## On the choice of biaxial strain in the (001) plane for a given in-plane stress of CoNi2PtSi4 (P2_1/m)

At what biaxial strain in the (001) plane does CoNi2PtSi4 (P2_1/m) attain an in-plane stress of 1.64 GPa, to within 0.30 GPa? Calculations with SevenNet-0 in SevenNet are used to answer this. Within this study, a crystal can be evaluated at -1.6, -0.8, +0.8 and +1.6 % only.

Starting at -0.8 %, one obtains -1.50 GPa.

So far the value is too low. It is known that more stretching needs more tensile stress. The search therefore moves to +1.6 %, and the result is 2.81 GPa.

A linear estimate from the two latest runs gives approximately +0.95 %. The nearest available setting is +0.8 %, where the result is 1.44 GPa.

The target of 1.64 GPa is thereby met within the tolerance, and the search stops here.

All runs of this study are tabulated below in the order of their execution.

```
strain (%),in-plane stress (GPa)
-0.8,-1.50
1.6,2.81
0.8,1.44
```